### Search among crystals that contain selenium for a target bulk modulus

To identify a crystal with a bulk modulus of 54.84 GPa (tolerance 1.00 GPa) among 12 crystals that contain selenium, candidates were calculated sequentially with Stillinger-Weber in LAMMPS 22 Jul 2025. Values of mean nearest-neighbour distance for each candidate, from earlier calculations, are listed below.

```
candidate             mean nearest-neighbour distance (Å)
Cd4Se3S (P3m1)                                       2.58
Hg7Te5Se2 (Cm)                                       2.72
ZnCd3SeS3 (Pmm2)                                     2.46
Hg4TeSe2S (P-42m)                                    2.61
Cd5Hg3Te6SeS (P1)                                    2.69
Zn5CdTe3Se3 (P3m1)                                   2.53
ZnHgSe2 (Pna2_1)                                     2.50
Hg8Te4Se3S (P3m1)                                    2.65
ZnHg3Te2Se2 (Cm)                                     2.61
Cd4TeSeS2 (P-4m2)                                    2.59
Zn6Cd6TeSe2S9 (P31m)                                 2.41
Zn8TeSe7 (R3m)                                       2.46
```

For crystals that contain selenium, earlier results indicate that a larger mean nearest-neighbour distance mostly goes with a lower bulk modulus. The next candidate is chosen on this basis.

The first candidate is Zn6Cd6TeSe2S9. Its bulk modulus comes out as 73.22 GPa.

Too high. Moving to a larger mean nearest-neighbour distance, the next run is Cd4TeSeS2 (mean nearest-neighbour distance 2.59 Å), with a result of 53.13 GPa.

From a straight line through the two most recent results, the target lies at a mean nearest-neighbour distance of about 2.57 Å. The next run is therefore Cd4Se3S (mean nearest-neighbour distance 2.58 Å), giving 55.36 GPa.

This crystal is the one sought, and the search ends.